Our task is to locate the biaxial strain in its plane that brings the electron affinity of ZrS2 (single layer) to 5.22 eV, within 0.01 eV, by means of PBE calculations in Quantum ESPRESSO. The search is restricted to the settings at which runs can be performed, namely -1, 0, +1 and +2 %.

The first run, at 0 %, gives 5.27 eV. This is too high. With a single run the direction is not yet known, so a second run is made at +2 %. It gives 5.17 eV. Drawing a straight line through the two most recent points, we expect the target at roughly +1.0 %. The closest setting we can use is +1 %. It gives 5.22 eV. This value is close enough to 5.22 eV, and the search is complete after three runs.